I looked for the share of Hf replaced by Zr at which the electron affinity of Hf3SeS5 (single layer) hits 4.95 eV (tolerance 0.01 eV), using HSE06 in VASP 6.6.1. The structures were relaxed with PBEsol beforehand. Runs are only available at 0, 33.3, 66.7 and 100 %.

A first run at 100 % gives 5.00 eV. The value from the first run, at the edge of the available settings, is too high. That leaves one direction only, and 33.3 % gives 4.92 eV. A straight line through the last two runs reaches the target at about 58 %. The nearest available setting is 66.7 %, which gives 4.97 eV. The target of 4.95 eV lies between the results for 33.3 % and 66.7 %, which are adjacent settings, yet neither is within the tolerance. 66.7 % comes closest at 4.97 eV. Linear interpolation puts the crossing near 53 %.